The mean nearest-neighbour distance of W2C (P-31m) is to be brought to 2.1086 Å (tolerance 0.0020 Å) by varying the biaxial strain in the (0001) plane. Each run uses PET-OMAD-S in UPET. Only the following settings are open for runs: -1.5, 0, +1.5 and +3 %.

At 0 % the first run gives 2.0973 Å. With the value too low, +3 % is taken next, since stretching a crystal usually moves its atoms apart. Obtained: 2.1194 Å.

A linear estimate gives about +1.5 %. Run at +1.5 %, nearest possible: 2.1075 Å. That meets the target 2.1086 Å within tolerance. Search stopped after three runs.